## Search among crystals that contain manganese for a wanted density of states at the Fermi level

Among 9 crystals that contain manganese, one with a density of states at the Fermi level of 0.487 states/eV per atom to within 0.020 states/eV per atom was sought. Candidates were calculated one at a time with r2SCAN in VASP. For every crystal, the structure entering these calculations had first been relaxed with PBE.

The table that follows gives the mean atomic mass of each candidate, known in advance.

```
candidate          mean atomic mass (u)
MnCd3O4 (Pm-3m)                      57
Mn2Fe3 (C2/m)                        55
Mn3CoNi2P3 (Amm2)                    48
Mn3Cu3Sn2 (P-6m2)                    74
Mn6PtIr (P-6m2)                      90
GdMn2Sb2 (P-3m1)                    102
TiMn2BiO6 (R3)                       46
MnW (R-3m)                          119
MnW (Cmmm)                          119
```

Earlier results for crystals that contain manganese show that those with a higher mean atomic mass mostly have a higher density of states at the Fermi level. This trend guided the choice of candidates.

Calculation starts with Mn2Fe3, which gives 0.904 states/eV per atom.

The value lies above the target. The search therefore moves to TiMn2BiO6, whose mean atomic mass of 46 u is lower, and obtains 0.477 states/eV per atom.

This matches 0.487 states/eV per atom within the tolerance, and the search ends with this crystal.